Finding the pressure that gives CdSnO2 (P4mm) a chosen mean nearest-neighbour distance

The task is to find the pressure at which CdSnO2 (P4mm) has a mean nearest-neighbour distance of 2.2164 Å, to within 0.0008 Å. The calculations use rev-vdW-DF2 in VASP. Only the following settings are available for runs: 0, 1, 2 and 3 GPa.

At 0 GPa, the starting point, the result is 2.2234 Å.

Because pressure usually brings the atoms closer together, a result that is too high points toward 1 GPa. Running at 1 GPa, we obtain 2.2164 Å. Since this is within the tolerance, the search is finished after two runs.